### Dependence of the density of states near the Fermi level of Nb (bcc) on pressure

At what pressure does Nb (bcc) have a density of states near the Fermi level of 1.46 states/eV per atom, within 0.01 states/eV per atom? Calculations with PBE in CP2K 2026.2 answer this. Calculations are available only at the following settings: 0, 5, 10 and 15 GPa.

The search begins at 0 GPa, with a result of 1.54 states/eV per atom. Too high a value at the very first setting, which lies at one end of the range, leaves settings on one side only. Of these, 10 GPa is tried next and gives 1.46 states/eV per atom. That result meets the target of 1.46 states/eV per atom within the tolerance, so no further runs are needed.